**Determining the pressure that yields a target mean nearest-neighbour distance in Y2Sc2AlN5 (R3m)**

Calculations with PBEsol in CP2K are used to find the pressure at which the mean nearest-neighbour distance of Y2Sc2AlN5 (R3m) matches 2.237 Å, with a tolerance of 0.003 Å. Runs were possible at 0, 5, 10, 15 and 20 GPa only, and the discussion below is confined to these settings.

The search begins at 0 GPa, where the result is 2.258 Å. At 10 GPa, the calculation gives 2.221 Å. This setting was selected because the preceding value was too high and because pressure usually brings the atoms closer together. From the last two runs, a linear estimate gives about 5.7 GPa. Of the available settings, 5 GPa lies closest, and it yields 2.239 Å. This is sufficiently close to the target value of 2.237 Å, and the search ends here.